Which of 10 crystals that contain indium has an estimated Vickers hardness of 4.7 GPa, within 0.1 GPa? The candidates are calculated one by one with PET-OMat-S in UPET. The volume per atom of each candidate is known from earlier calculations and is listed below.

| candidate | volume per atom (Å³) |
|---|---|
| Ga2In3Sb4As (Imm2) | 32.48 |
| Ga3In3As4P2 (Cm) | 25.67 |
| In8As5P3 (Amm2) | 28.41 |
| GaIn4Sb3As2 (R3m) | 32.67 |
| GaIn5As3P3 (P31m) | 26.99 |
| AlIn2Sb2As (P3m1) | 31.99 |
| In3SbP2 (I-4m2) | 29.59 |
| Al5InAs5P (Cm) | 23.95 |
| AlGa4InSb6 (Cm) | 31.09 |
| GaIn2As2P (P3m1) | 26.62 |

In earlier results for crystals that contain indium, the volume per atom and the estimated Vickers hardness mostly move in opposite directions: a larger volume per atom goes with a lower estimated Vickers hardness. This is used to select candidates.

A first calculation for GaIn2As2P yields 4.3 GPa. With the value too low, Ga3In3As4P2 is chosen next for its smaller volume per atom of 25.67 Å³. Its result is 4.7 GPa. Having reached the target after two runs, the search ends with this crystal.